At which isotropic strain does the volume per atom of GaSb (zinc blende) reach 29.55 Å³, within 0.10 Å³? We answer this with PBEsol calculations in the unnamed code. The choice of setting is limited to -1.61, -1.59, 0 and +1.16 %.

We start at 0 %. The result is 28.53 Å³. The current result is too low. It is known that a stretched lattice has more volume per atom. This points to +1.16 %, which gives 29.54 Å³. This value is within the tolerance of the target. The search took two runs in total.